Using LDA in VASP, the minimum direct gap was computed candidate by candidate to find, among 10 crystals of space group I-4m2, one at 1.28 eV within 0.07 eV. The crystal structures had been relaxed with PBEsol before these calculations.

The previously known mean atomic mass of the candidates is tabulated below.

```
candidate,mean atomic mass (u)
MgCd4Te3Se2,101
MgPb4Te3Se2,139
HfSi2SnO8,40
LiLaNb2O7,40
Y2GeS4,54
ZnCd2SeS2,72
LaNbSi2O8,35
Al3As2P,44
LaNb2InO7,50
AlIn2P3,58
```

Earlier results for crystals of space group I-4m2 showed that those with a higher mean atomic mass mostly had a smaller minimum direct gap. This trend guided the choice of candidates. We began with LiLaNb2O7, which gave 1.77 eV. This result was too high, so a crystal with a higher mean atomic mass was taken next: AlIn2P3, with 58 u, gave 1.19 eV. The last two results, joined by a straight line, pointed to a mean atomic mass of about 55 u. Among those left, Y2GeS4 was closest at 54 u, and it gave 1.33 eV. The search among crystals ended here, as this candidate matched the target within the tolerance.